# Finding the pressure that gives Ni3Ge (Cu3Au type) the wanted mean nearest-neighbour distance

This memo tracks a search on Ni3Ge (Cu3Au type). The pressure is varied until the mean nearest-neighbour distance is 2.469 Å within 0.001 Å. All runs use PET-OMAD-S in UPET 0.3.1. Runs are possible at 0, 2, 4, 6 and 8 GPa only.

At 0 GPa, the first calculation gives 2.491 Å. The last result was too high. The next step follows because pressure usually brings the atoms closer together. It is 4 GPa, which gives 2.476 Å. A straight line through the last two runs reaches the target at about 5.9 GPa. The nearest available setting is 6 GPa. It gives 2.469 Å. This falls within the tolerance, and the search is done.

For reference, each run is listed below in sequence.

| pressure (GPa) | mean nearest-neighbour distance (Å) |
|---|---|
| 0 | 2.491 |
| 4 | 2.476 |
| 6 | 2.469 |